Which of the point defects in crystals that contain cobalt has the substitution energy we want

Which of these 13 point defects in crystals that contain cobalt has a substitution energy of 0.941 eV, within 0.070 eV? We'll check them one by one, using PBEsol in VASP 6.6.1. The table below shows the change in volume per atom for each candidate. We have these from earlier calculations.

```
candidate    crystal structure                      defect  change in volume (%)
ThCoSn                   P-62m  In-doped, cell of 27 atoms                -0.059
InCo3SnS2                 R-3m  Sb-doped, cell of 28 atoms                -0.226
Al6CoCu2Ag                P3m1  Cd-doped, cell of 30 atoms                 2.911
CsCo2As2                I4/mmm  Cu-doped, cell of 25 atoms                 1.509
NbCoSb            half-Heusler  As-doped, cell of 24 atoms                -1.373
CoNi3Si8                I4/mmm  Sn-doped, cell of 24 atoms                 3.499
HfCo2              cubic Laves  Mo-doped, cell of 24 atoms                 2.450
Co3IrSi4                    R3  Pt-doped, cell of 32 atoms                 0.290
Al3CoCuIr                 P4mm  Ga-doped, cell of 24 atoms                 0.135
HfCo2Si2                I4/mmm  Ni-doped, cell of 25 atoms                 0.179
MnCoB4                    Pmm2  Ga-doped, cell of 24 atoms                 3.025
Nb4Co4Sn3Pb              P-43m  Al-doped, cell of 24 atoms                -1.066
Co2NiRuSi8              P4/mmm  Cu-doped, cell of 24 atoms                 1.477
```

Here is a useful trend. Among point defects in crystals that contain cobalt, when the change in volume per atom is larger, the substitution energy is mostly higher too. Earlier results show this. We follow it.

Start with Ga-doped MnCoB4. It comes out at 3.275 eV. Too high. So next we want a smaller change in volume per atom. That's As-doped NbCoSb, at -1.373 %. It gives -0.470 eV. Put a straight line through the last two results. It puts the target at a change in volume per atom of about 0.284 %. Of those left, Pt-doped Co3IrSi4 comes closest, at 0.290 %. It gives 0.445 eV. Draw a straight line through the last two results. Target at a change in volume per atom of about 1.191 %. So we take Cu-doped Co2NiRuSi8, whose change in volume per atom is 1.477 %. That gives 1.527 eV. Here is where the search stands after four runs. Going by the results and the rule that guided us, the crystal we want should have a change in volume per atom between 0.290 % and 1.477 %. No candidate left to try sits in that window. The closest result was for Pt-doped Co3IrSi4, with 0.445 eV.